Task: among 8 crystals that contain indium, find one whose Young's modulus is 215 GPa, within 6 GPa. The Young's modulus comes from r2SCAN calculations in the unnamed plane-wave code, done one at a time.

The table below gives the formation energy of every candidate, taken from earlier calculations.

```
candidate,structure,formation energy (eV/atom)
InAs,Immm,-0.158
InCuSeS,Pmm2,-0.602
TiInN2,P4/mmm,-0.623
AlGa2In3As3P3,P31m,-0.402
Sc2AlInO6,R3,-3.150
InCuO2,P6_3/mmc,-1.328
AlInAu2O4,R-3m,-1.530
Ga3InAs4,P-43m,-0.420
```

Among crystals that contain indium, a higher formation energy mostly goes with a lower Young's modulus, according to earlier results. The search uses this as a guide.

The first candidate is InAs. Its Young's modulus comes out as 85 GPa. Since the value is too low, AlInAu2O4 is chosen next for its lower formation energy, −1.530 eV/atom. It gives 131 GPa. The result is below the target. A crystal with a lower formation energy is next, Sc2AlInO6 at −3.150 eV/atom, and it gives 229 GPa. The search ends without a match. Based on the results so far and the rule that guided the search, the wanted crystal should have a formation energy between −3.150 eV/atom and −1.530 eV/atom. None of the untried candidates falls in that range. The closest result was that of Sc2AlInO6, at 229 GPa.